At what strain along [110] under uniaxial stress does the uniaxial stress of CdTe (zinc blende) come to -0.3 GPa, within 0.1 GPa? I answered this with PBEsol calculations in VASP. In practice, runs were possible at the following settings and no others: -1.6, -0.8, +0.8 and +1.6 %.

I started at +0.8 %, which gives 0.3 GPa. It is known that more stretching needs more tensile stress. As the result up to this point was too high, this pointed towards -0.8 %, which gave -0.3 GPa. This is close enough to -0.3 GPa to meet the tolerance, and so the search ended.